# Screening of crystals that contain lead by effective hole mass

The aim was to find which of 10 crystals that contain lead had an effective hole mass of 0.416 mₑ, within 0.010 mₑ. The effective hole mass was calculated for one candidate at a time with r2SCAN in VASP. These calculations used structures relaxed previously with PBEsol.

Each candidate's band gap, known from previous calculations, is shown in the table below.

| candidate | structure | band gap (eV) |
|---|---|---|
| NbGaPb2O6 | Amm2 | 2.386 |
| Ba2WPbO6 | I4/m | 2.184 |
| SrHf2PbS6 | Amm2 | 1.339 |
| Sr2TiPbO6 | P4/mmm | 1.588 |
| SrTiSnPbO6 | Pmmm | 3.131 |
| CdPbTeSe | P3m1 | 0.932 |
| ZrSnPb2O6 | Amm2 | 2.759 |
| Pb2SeS | P3m1 | 1.442 |
| ScTaPb2O6 | Amm2 | 3.193 |
| HfTiPb2O6 | P4mm | 2.865 |

The choice was guided by earlier results for crystals that contain lead, in which a larger band gap mostly went with a larger effective hole mass.

Sr2TiPbO6 came first and gave an effective hole mass of 1.281 mₑ.

Too high, so the search moved to a smaller band gap, choosing SrHf2PbS6 at 1.339 eV. It gave 0.420 mₑ.

That result was within the tolerance, and the search among the crystals ended with this one.